In this section I look for the share of O replaced by S that brings the lattice parameter a of ZnO (zinc blende) to 4.999 Å, within 0.040 Å, with calculations done in MACE 0.3.16 at the MACE-MPA-0 level. Only the settings 0, 25, 50, 75 and 100 % were available for the runs.

Starting at 75 %, the calculation returns 5.228 Å.

As the value so far is too high and one run gives no direction, a second calculation at 25 % was carried out, with the result 4.819 Å.

According to a straight line through the last two points, the target lies at about 47 %. The nearest setting that can be used is 50 %, which gives 5.024 Å.

Since this result lies within the tolerance, the search was complete after three runs.